### Tuning of the transverse strain of Zn3CdSe3S (R3m) by strain along [1-100] under uniaxial stress

The strain along [1-100] under uniaxial stress at which the transverse strain of Zn3CdSe3S (R3m) reaches -0.29 % within 0.06 % is sought. It is determined by Stillinger-Weber calculations with LAMMPS 22 Jul 2025. Only -2, -1, +1 and +2 % are supported as settings for new runs.

The calculation at -2 % yields 0.64 %. It is known that a crystal that is stretched in one direction usually shrinks across it. With the current value too high, +1 % was therefore chosen next, and -0.29 % was obtained. Since the target is reached within the tolerance, the search is complete.